At which pressure does the lattice parameter b of TaNbTl2S5O (Pmmm) come to 4.840 Å, to within 0.003 Å? We answer this question with PET-OMAD-S calculations in UPET. The search is restricted to the settings at which runs can be performed, namely 0, 1, 2 and 3 GPa.

Starting at 3 GPa, we obtain 4.789 Å.

Because pressure usually shortens the lattice parameters, a result that is too low tells us on which side of the current setting to look. The next run uses 1 GPa and yields 4.822 Å.

A straight line through the last two runs reaches the target at about -0.1 GPa. The nearest available setting is 0 GPa, which gives 4.840 Å.

This agrees with the target within the tolerance, and the search concludes.